# Which of the crystals of three elements has the desired isotopically pure lattice thermal conductivity at 300 K?

Which of 12 crystals of three elements has an isotopically pure lattice thermal conductivity at 300 K of 14.7 W/(m K), within 2.0 W/(m K)? To find out, the isotopically pure lattice thermal conductivity at 300 K is calculated for one candidate at a time with PET-OMat-S in UPET.

The mean atomic mass is already known for every candidate, and the table below lists it.

```
candidate     structure  mean atomic mass (u)
CdHg2S3            Imm2                   102
GaAl3As4          I-42m                    56
ZrCoBi     half-Heusler                   120
ZrSnO4           P2_1/c                    46
B4P3N             P-43m                    19
GaAl3As4           P3m1                    56
ScGaN2            P-4m2                    36
GaB3As4           P-43m                    50
Ba2SnO4          I4/mmm                    65
ScGaN2              R3m                    36
Al3Sb2P           I-4m2                    59
LiTaO3              R3c                    47
```

Among crystals of three elements, a higher mean atomic mass has mostly gone together with a lower isotopically pure lattice thermal conductivity at 300 K in earlier results, and the search uses this to decide which candidate to try.

For the first candidate, B4P3N, the isotopically pure lattice thermal conductivity at 300 K is found to be 117.7 W/(m K).

Since the value lies above the target, we turn to a crystal with a higher mean atomic mass, namely ZrCoBi with 120 u, and obtain 16.3 W/(m K).

Because this result meets the target of 14.7 W/(m K) within the tolerance, this crystal is the one the search was after.